Volume per atom of Ti2SiGe (P2/m) as a function of strain along [100] under uniaxial stress

Target: a volume per atom of 14.77 Å³ (tolerance 0.02 Å³) for Ti2SiGe (P2/m), adjusted through the strain along [100] under uniaxial stress. Method: PBEsol, VASP 6.6.1. The computed settings are restricted to -3.6, -2.4, -1.2 and 0 %.

Starting at 0 %, the calculation gives 14.83 Å³. Because stretching a crystal usually gives it more volume and the present value is too high, setting −1.2 % was taken next. It gave 14.74 Å³. Neither −1.2 % nor 0 %, which are neighbouring settings, gives a result within the tolerance of the target, although the target of 14.77 Å³ lies between their results. The closer of the two is −1.2 %, at 14.74 Å³. The target would be reached at about −0.8 % on a straight line between them.